Target: an in-plane stress of 0.611 GPa for Si7Sn (P-43m), to within 0.100 GPa, by varying the biaxial strain in the (001) plane. Calculations were done with PET-OMAD-S in UPET 0.3.1. The settings open to us are limited to -1, -0.5, +0.5 and +1 %.

A first calculation at -0.5 % yields -0.574 GPa. The value so far is too low. Since more stretching needs more tensile stress, the next run uses +0.5 %, which gives 0.598 GPa. Close enough to 0.611 GPa, so the search is complete.